Target: a c-axis Drude plasma energy of 10.22 eV for In (I4/mmm), within 0.09 eV. The pressure is varied in PBE runs with SIESTA 5.4.2. We can run at 0, 2, 4 and 8 GPa only.

A first run at 0 GPa yields 9.89 eV. The opening run took the outermost setting and fell short of the target. This leaves a single direction open. Moving to 4 GPa gives 10.58 eV. A straight line through the two latest runs hits the target at about 1.9 GPa. At 2 GPa, the nearest available setting, the result is 10.27 eV. With this result inside the tolerance, the search is complete.